The task: among 11 point defects in crystals that contain arsenic, find one with a change in volume per atom of 0.50 %, within 0.06 %. Each candidate takes a GFN1-xTB calculation in tblite 0.8.0, run one after another.

We start from the distance to the site's neighbours values of the candidates, which come from earlier calculations:

```
candidate    crystal structure                                                             defect  mean distance to neighbours (Å)
Ga5BAs6                   P3m1                                         Mg-doped, cell of 48 atoms                           2.4662
Al4GaAs4P                  R3m                                         Se-doped, cell of 40 atoms                           2.5462
AlGa5As6                    Pm                                         Si-doped, cell of 24 atoms                           2.3793
Al3AsP2                   P3m1                                         Sb-doped, cell of 48 atoms                           2.5809
AlGa2As3                  Imm2  Se-doped, −1% biaxial strain in the (001) plane, cell of 30 atoms                           2.5518
Al2AsP                     R3m                                         Ga-doped, cell of 32 atoms                           2.4815
Ga6SbAs2P3                P3m1                                          S-doped, cell of 36 atoms                           2.5405
Al3Ga3AsP5                  Cm                                         Zn-doped, cell of 24 atoms                           2.5192
Al2Ga3As2P3                 Cm                                                           16.7% Hg                           2.6710
AlGaInAs3                 P3m1                                         Si-doped, cell of 24 atoms                           2.3187
GaAs               zinc blende                                         Pb-doped, cell of 32 atoms                           2.8056
```

Among point defects in crystals that contain arsenic, a larger distance to the site's neighbours mostly goes with a larger change in volume per atom, according to earlier results. This helps us choose. The first candidate is Pb-doped GaAs, with a change in volume per atom of 2.38 %. The result is above the target, so we move to a smaller distance to the site's neighbours. The crystal Sb-doped Al3AsP2, at 2.5809 Å, gives 0.46 %. This crystal meets the target within the tolerance, and the search ends after two runs.